One candidate at a time, PBE calculations in VASP 6.6.1 give the net spin moment per atom of 10 crystals that contain gadolinium, until one reaches 1.703 μB within 0.100 μB. Earlier calculations provide the volumes per atom below for the candidates.

| candidate | structure | volume per atom (Å³) |
|---|---|---|
| GdV2Ge2 | I4/mmm | 17.756 |
| Gd3AlC | Pm-3m | 24.082 |
| GdBi2BrO4 | P4/mmm | 18.220 |
| Gd3SnC | Pm-3m | 24.230 |
| GdNi2B2C | I4/mmm | 11.044 |
| GdY | R-3m | 32.429 |
| GdLuIn2 | Heusler | 26.452 |
| Gd2Zn17 | R-3m | 16.272 |
| GdNiSb | half-Heusler | 21.940 |
| GdCuAs2 | P4/nmm | 19.286 |

Earlier results for crystals that contain gadolinium show that those with a larger volume per atom mostly have a larger net spin moment per atom, which guides the choice.

The net spin moment per atom of Gd2Zn17, the first candidate, comes out as 0.744 μB. Too low, so we move to a larger volume per atom: GdCuAs2, with 19.286 Å³, gives 1.732 μB. This lies within tolerance, so this crystal is the one sought.